**Finding a target volume per atom among crystals that contain tungsten**

The question here is which of 11 crystals that contain tungsten reaches a volume per atom of 12.22 Å³, within 0.20 Å³. Candidates are calculated one after the other with MACE-MPA-0, using MACE 0.3.16.

For every candidate, the mean atomic mass is already known. It is given in the following table.

| candidate | mean atomic mass (u) |
|---|---|
| W7Mo (Im-3m) | 173 |
| NbWCN (Pmm2) | 76 |
| Fe3RuW2 (Ama2) | 106 |
| Ti2W2C3N (Fmm2) | 64 |
| WPO5 (P4/nmm) | 42 |
| WSiGe (I4mm) | 95 |
| CrW2CN2 (Amm2) | 77 |
| Ca2MgWO6 (P2_1/c) | 38 |
| Nb2W3Mo2 (C2/m) | 133 |
| ErWO4 (Cmmm) | 69 |
| WSi2 (P6/mmm) | 80 |

Among crystals that contain tungsten, earlier results suggest that a higher mean atomic mass mostly goes with a larger volume per atom. The search uses this to choose the next candidate.

The search begins with WSi2, which gives 13.77 Å³. To bring the result down, the search picks a crystal with a lower mean atomic mass: WPO5 (42 u). It gives 12.12 Å³. This crystal fits the search, and no further candidates are needed.